An effective hole mass of 1.6 mₑ, within 0.1 mₑ, is wanted from one of 9 crystals of four elements. Calculations with PBEsol in VASP test the candidates one after another. The band gap of every candidate is known from earlier calculations. The table lists them.

\begin{tabular}{lrr}
\hline
candidate & structure & band gap (eV) \\
\hline
SnPbOF2 & Pmmn & 1.99 \\
Cs2ZnSnI6 & P4/m & 0.46 \\
GaAuSnS4 & I-4 & 0.80 \\
Si3GeAs4O2 & P1 & 0.70 \\
Ca6As2Br3Cl3 & P4mm & 1.56 \\
MgTaVO6 & Cm & 2.41 \\
Al4Ga2As3P3 & Pm & 1.17 \\
TiCdH2O4 & Pm & 2.41 \\
KSc2AgTe4 & P2/m & 0.37 \\
\hline
\end{tabular}

In crystals of four elements, a larger band gap tends to come with a larger effective hole mass. Earlier results show this, and it steers the next pick.

Ca6As2Br3Cl3 is tried first. Its effective hole mass is 0.4 mₑ. The result falls short of the target, so a larger band gap is needed. MgTaVO6 has 2.41 eV and gives 2.1 mₑ. The last two results, joined by a straight line, point to a band gap of about 2.16 eV. Nearest among the remaining crystals is SnPbOF2, with 1.99 eV. Its result is 2.0 mₑ. After three runs, no crystal reached the target of 1.6 mₑ. The results and the search rule point to a band gap between 1.56 eV and 1.99 eV. None of the untried candidates falls there. The closest was SnPbOF2, with 2.0 mₑ.